Looking among crystals that contain indium for a given effective electron mass

The target is an effective electron mass of 0.323 mₑ, within 0.010 mₑ, and the candidates are 12 crystals that contain indium. Calculations with PBEsol in VASP are run for one of them at a time.

Earlier calculations give the minimum direct gap of each candidate, as listed below.

| candidate | minimum direct gap (eV) |
|---|---|
| Sc4InN5 (Immm) | 0.72 |
| ScGa3In2N6 (P3m1) | 0.67 |
| BaSrIn2As2 (Pm) | 0.80 |
| InAlN2 (P-4m2) | 1.11 |
| Sc3InO6 (Pc) | 3.74 |
| Sc3GaInN5 (Cm) | 1.40 |
| Al4GaInP6 (P3m1) | 1.42 |
| InBN2 (I-42d) | 1.88 |
| MgZn2GaInO6 (Pm) | 0.89 |
| AlGaIn4N6 (P3) | 0.42 |
| AlInAu2S4 (P222_1) | 0.73 |
| Al2GaIn4P7 (R3m) | 0.83 |

In earlier results for crystals that contain indium, the minimum direct gap and the effective electron mass mostly rise together: a larger minimum direct gap tends to come with a larger effective electron mass. This informs which candidate we take.

1. We start with InAlN2, which gives 0.154 mₑ.
2. The result falls short of the target. Next comes InBN2, with a larger minimum direct gap of 1.88 eV, and it gives 0.325 mₑ.

This is the crystal we were looking for, and the search ends here.